Adjusting the biaxial strain in its plane until TaWS4 (single layer) has the required film height

Which biaxial strain in its plane puts the film height of TaWS4 (single layer) at 3.091 Å, within 0.005 Å? Calculations with PBEsol in the unnamed code settle it. Runs are only available at 0, +1.5, +3 and +4.5 %.

First run at 0 %, result 3.121 Å.
The value from the first run, at the edge of the available settings, is too high. That leaves one direction only, and +1.5 % gives 3.088 Å.
That meets the target of 3.091 Å within the tolerance, so no further runs are needed.